### Refractive index across crystals of three elements: locating a match

Goal: a refractive index of 1.75, with a tolerance of 0.02. Candidates: 9 crystals of three elements. Method: PBEsol+D3(BJ) in VASP, one crystal per run. All crystals were relaxed with r2SCAN first. The minimum direct gap of every candidate is known from earlier calculations and listed below.

| candidate | minimum direct gap (eV) |
|---|---|
| SrCa2As2 (P-3m1) | 1.66 |
| MgZnO2 (Pmc2_1) | 2.03 |
| Al3InO6 (R-3) | 3.91 |
| SiCN2 (Pmn2_1) | 2.27 |
| AlCuO2 (P6_3/mmc) | 2.51 |
| SrBi2O6 (P-31m) | 1.61 |
| Ca2SiO4 (I4/mmm) | 5.04 |
| Al3GaO6 (R-3) | 4.94 |
| MgAl2O4 (spinel) | 5.30 |

Earlier results for crystals of three elements show that a larger minimum direct gap mostly goes with a lower refractive index. This guides the choice.

First up: Ca2SiO4. Result: 1.95.

The last result is above the target, so the search moves to a larger minimum direct gap. MgAl2O4, with 5.30 eV, gives 1.75.

With this result, the crystal sought is identified.